The mean nearest-neighbour distance of In2SbP (P3m1) depends on the share of P replaced by As. We look for the setting that gives 2.650 Å, within 0.003 Å. Each run uses PET-OMAD-S in UPET 0.3.1. We can run the calculation only at 0, 33.3, 66.7 and 100 %.

Run one uses 100 % and yields 2.689 Å. The first run used a setting at one end of the range and gave a value that is too high. Only settings on one side remain. The next run therefore uses 33.3 %, which gives 2.635 Å.

The last two runs give a linear estimate of about 52 %. We choose 66.7 %, the closest setting, and find 2.650 Å. This lies within the tolerance of the target, so the search ends.